This search looked for the strain along [0001] under uniaxial stress at which Al2Cu4Pt (R3m) had a density of 9.126 g/cm³, within 0.006 g/cm³. All runs used PET-OMAD-S in UPET. Runs could be carried out only at -1.6, -0.8, 0, +0.8 and +1.6 %.

We started at +0.8 %, which gave 9.063 g/cm³. Because stretching a crystal usually lowers its density, a value that was too low pointed towards 0 %. The run at 0 % gave 9.095 g/cm³. Drawing a straight line through the last two results gave about −0.77 % for the target. The run at −0.8 %, the nearest possible setting, gave 9.125 g/cm³. That result was close enough to 9.126 g/cm³, so the search stopped after three runs.